Which number of layers gives ZnCd3Se4 (I-42m) an effective hole mass of 0.395 mₑ, within 0.020 mₑ? To find out, we ran LDA calculations in CP2K at several settings. Before these calculations, all structures were relaxed with PBE+D3(BJ). The calculations are restricted to the following settings: 1, 2, 3 and 5 layers.

At 2 layers, the starting point, the result is 0.527 mₑ.
The first value is too high. A run at 5 layers is needed to establish the direction, and it gives 0.246 mₑ.
Since the results at 2 layers and 5 layers bracket the target, we try 3 layers, which lies in between, and obtain 0.389 mₑ.
The result is close enough to the target of 0.395 mₑ, and the search stops after three runs.